In this exercise, the share of Sc replaced by Mn is varied until the Young's modulus of ScS (rock salt) lies within 2 GPa of 125 GPa. The Young's modulus is calculated with r2SCAN in GPAW 26.7.0. Runs can only be set up at the following settings: 0, 25, 50 and 100 %.

At 25 %, the first run gives 143 GPa. Next, to find out which way to move from a value that is too high, we run at 0 %: 149 GPa.

Drawing a straight line through the last two results gives an estimate of about 100 %. We run at 100 %, the nearest available setting, and get 109 GPa. From a linear estimate based on the last two runs, the target lies near 60 %. The closest setting we can use is 50 %, giving 124 GPa. This result lies within the tolerance, and the search ends here.